Here we search for the pressure that brings the volume per atom of Cd5Se2S3 (R3m) to 25.14 Å³ within 0.10 Å³, using Stillinger-Weber in LAMMPS 22 Jul 2025. The available settings are 0, 2, 4 and 8 GPa, and no others can be used for a run.

At 0 GPa, the starting point, the result is 25.95 Å³. The value so far is too high. Since pressure lowers the volume per atom, the next run uses 4 GPa, which gives 24.36 Å³. Drawing a straight line through the last two points, we expect the target at about 2.0 GPa. At 2 GPa, the nearest setting we can use, the result is 25.11 Å³. This matches the target of 25.14 Å³ within the tolerance, so the search stops after three runs.